Screening crystals that contain silicon by density

Which of 12 crystals that contain silicon had a density of 7.540 g/cm³, within 0.300 g/cm³? We calculated one candidate after another with r2SCAN in VASP 6.6.1. The mean atomic mass was already known for each candidate and is listed below.

```
candidate          mean atomic mass (u)
Zr2Ti2Pt3Si5 (C2)                 83.65
TaSi (Pnma)                      104.52
HfSiGe2O8 (P2/m)                  39.99
Pt4SiGe3 (I4mm)                  128.29
SiGeO4 (P222_1)                   27.45
ZrSiGe (F222)                     63.98
AgSiBO4 (I-4)                     30.11
PdRuSi2 (Pmn2_1)                  65.91
Si5GeP8 (Pm)                      32.92
Ni4SiGe3 (Pmn2_1)                 60.09
Ni8Si6GeSn (Amm2)                 51.84
CaAg2SiS4 (I222)                  51.52
```

Among crystals that contain silicon, earlier results had shown that the density was mostly higher where the mean atomic mass was higher. We used this to pick candidates. The search began with AgSiBO4, at 4.451 g/cm³. Too low: the next choice was ZrSiGe, whose mean atomic mass was higher at 63.98 u. The result was 6.138 g/cm³. The linear estimate pointed to a mean atomic mass of about 92.13 u. Among the remaining candidates, Zr2Ti2Pt3Si5 was nearest with 83.65 u, and it gave 8.577 g/cm³. Following a straight line through the last two points to a mean atomic mass of about 75.29 u, we chose PdRuSi2 (65.91 u). The result was 7.833 g/cm³. This was the crystal the search had been looking for, found after four runs.